## Finding the share of In replaced by Ga that gives ScInN2 (P2/m) a target formation energy

Target: a formation energy of -0.9747 eV/atom ± 0.0090 eV/atom for ScInN2 (P2/m). The setting varied is share of In replaced by Ga, and each run is a PBEsol calculation in Quantum ESPRESSO. The available settings are limited to 0, 33.3, 66.7 and 100 %.

At 0 %, the starting point, the result is -0.9404 eV/atom.

The first run used a setting at one end of the available range, and its value was too high. Only settings on one side therefore remain, and the next is 33.3 %, which gives -0.9718 eV/atom.

This is within the tolerance of the target, so the search ends here.